The aim is to find the strain along [001] under uniaxial stress at which the uniaxial stress of Sn (diamond) reaches 0.626 GPa, within 0.060 GPa. This is determined from PBEsol calculations in VASP. No runs can be made at settings other than -1.6, -0.8, +0.8 and +1.6 %.

Starting at -1.6 %, the result is -0.611 GPa. The value so far is too low. Since more stretching needs more tensile stress, the next setting is +0.8 %, which gives 0.305 GPa. The linear estimate from the last two runs is about +1.64 %. The closest setting that can be run is +1.6 %, and it gives 0.609 GPa. This is within the tolerance, and the search ends here.